### Adjusting the share of In replaced by Al to bring ScInN2 (C2/m) to a target band gap

Search for the share of In replaced by Al that brings the band gap of ScInN2 (C2/m) to 2.58 eV, within 0.04 eV, using mBJ calculations in VASP. Structures were relaxed beforehand with LDA. Possible settings for the runs: 0, 33.3, 66.7 and 100 % only.

Starting at 0 % gives 2.67 eV. An end setting was used first and its value is too high. Only one side is left to search, and 66.7 % comes next, with 2.24 eV. The target lies between the results at 0 % and 66.7 %, so next run at 33.3 %, between the two: 2.57 eV. Inside the tolerance, so search finished. Total: three runs. The runs, interpolated, would give exactly 2.58 eV at about 30.0 %.